For AlGaInN3 (P3m1), the band gap depends on strain along [0001] under uniaxial stress. The aim is a value of 0.36 eV, within 0.01 eV. The calculations are done with PBEsol in ABINIT 10.8.3. The settings at which a calculation may be performed are restricted to 0, +1.2, +2.4 and +3.6 %.

The first result is 0.55 eV. It comes from the run at 0 %. The first value was too high. It came from a setting at the end of the range. Every other setting lies on the same side. We try +2.4 % and get 0.36 eV. This result is within the tolerance. In total the search used two runs.